### Searching among crystals that contain titanium for a prescribed density

We seek, among 12 crystals that contain titanium, a crystal with a density of 9.248 g/cm³ to within 0.200 g/cm³. Each candidate is calculated in turn with r2SCAN, using the unnamed code. The candidates are listed below together with their mean atomic mass, which is known already.

| candidate | structure | mean atomic mass (u) |
|---|---|---|
| HfTiPb2O6 | Fm-3m | 73.68 |
| ZrTi6MoS16 | Immm | 41.14 |
| Ti5Ru4W | P4/mmm | 82.75 |
| TiTa3Al2C2 | P3m1 | 83.59 |
| TiGe3O8 | Immm | 32.81 |
| TiRuWC | P6_3mc | 86.20 |
| TiNb2GeC4 | P3m1 | 44.29 |
| Ti3Al | Cu3Au type | 42.65 |
| Ti2V2WMo | C2/m | 79.57 |
| ZrTiWSi6 | P2 | 54.60 |
| Ti3Sn | Fm-3m | 65.58 |
| BaNaTiBiO6 | F-43m | 51.32 |

Earlier results for crystals that contain titanium show that those with a higher mean atomic mass mostly have a higher density as well, and this guides the choice among the candidates.

The search starts with ZrTi6MoS16, and the result is 3.426 g/cm³. As the last result is too low, we move to TiRuWC, whose mean atomic mass is higher at 86.20 u, and obtain 11.311 g/cm³. A straight line through the last two results puts the target at a mean atomic mass of about 74.41 u. Of the candidates left, HfTiPb2O6 comes nearest, with 73.68 u, and it gives 9.345 g/cm³. This meets the target 9.248 g/cm³ within the tolerance, and the search among the crystals concludes after three runs.